Candidates from a set of 13 crystals that contain silver are calculated in turn, with WC in GPAW 26.7.0, until one has a Fermi velocity within 0.30 ×10⁵ m/s of 5.29 ×10⁵ m/s.

Values of the volume per atom from earlier calculations are given below for all candidates.

| candidate | volume per atom (Å³) |
|---|---|
| AgRu (P4/mmm) | 15.1 |
| AgPt (P4/nmm) | 15.8 |
| NiCu2Ag (F-43m) | 12.6 |
| Ag3Sn (Fm-3m) | 18.5 |
| AgPt (WC type) | 15.8 |
| InCuAgPt (Pmmm) | 15.8 |
| MgAg (CsCl type) | 17.8 |
| NiAg (P4/mmm) | 13.6 |
| CoAg (CsCl type) | 13.8 |
| Ag3Pt (Cu3Au type) | 16.2 |
| GaAg (CsCl type) | 17.0 |
| MnAg3 (Cu3Au type) | 16.4 |
| FeAg (P4/mmm) | 14.3 |

For crystals that contain silver, earlier results indicate that the Fermi velocity is mostly higher where the volume per atom is larger. This serves as a guide. The search starts with MgAg, which gives 12.67 ×10⁵ m/s. The result exceeds the target. The next candidate should have a smaller volume per atom, and FeAg, at 14.3 Å³, is chosen. It yields 3.69 ×10⁵ m/s. The last two results, taken on a straight line, point to a volume per atom near 14.9 Å³. The next candidate is therefore AgRu, at 15.1 Å³, which gives 3.67 ×10⁵ m/s. The rule of thumb fails for AgRu, whose result moved away from the target. The volume per atom is therefore only a partial guide, and the search continues. A value below the target calls for a larger volume per atom. The choice is AgPt (P4/nmm), whose volume per atom is 15.8 Å³, and its result is 4.07 ×10⁵ m/s. This is too low, so a crystal with a larger volume per atom is next: MnAg3, with 16.4 Å³. It gives 5.20 ×10⁵ m/s. This is the crystal sought. The search ends after five runs.